My aim was to find a crystal among 15 films with (100) faces that contain oxygen with an ionisation energy of 3.0 eV, allowing a deviation of 0.2 eV. Each candidate was calculated separately with PBE in VASP 6.6.1.

Earlier calculations give the mean nearest-neighbour distance for every candidate. I list them below.

```
candidate        crystal structure    film  mean nearest-neighbour distance (Å)
MgSiO3(100)                   C2/m  20.8 Å                                1.786
KLaPdO3(100)                  C2/m  13.0 Å                                2.235
HfO2(100)                 P4_2/nmc  10.8 Å                                2.031
Na2LiCo3O6(100)               C2/m   6.3 Å                                1.977
ZrTiO4(100)                  I-4m2   5.9 Å                                1.908
Mg5CdO6(100)                  C2/m   9.2 Å                                2.082
SnSiO4(100)                     C2   9.9 Å                                1.740
SnO2(100)                     I4/m   5.4 Å                                2.053
TiSnO4(100)                   Cmmm  10.0 Å                                1.958
SrSnO3(100)                   Pnma  11.6 Å                                2.141
SiO2(100)                 P4_2/mnm   4.2 Å                                1.704
CsNa2BO3(100)                 Pmmn   8.8 Å                                1.906
HfSnO4(100)                   C2/m  10.5 Å                                2.062
WO3(100)                    P4/ncc  10.7 Å                                1.801
ZnO(100)                  P4_2/mnm  11.2 Å                                1.931
```

Earlier results for films with (100) faces that contain oxygen show that those with a larger mean nearest-neighbour distance mostly have a lower ionisation energy. I used this to guide my choice.

The search started with CsNa2BO3(100), whose ionisation energy turned out to be 4.0 eV. This was too high, so I chose a crystal with a larger mean nearest-neighbour distance next: Na2LiCo3O6(100), whose mean nearest-neighbour distance is 1.977 Å. It gave 3.1 eV. This crystal is the one I was looking for, so the search ended there.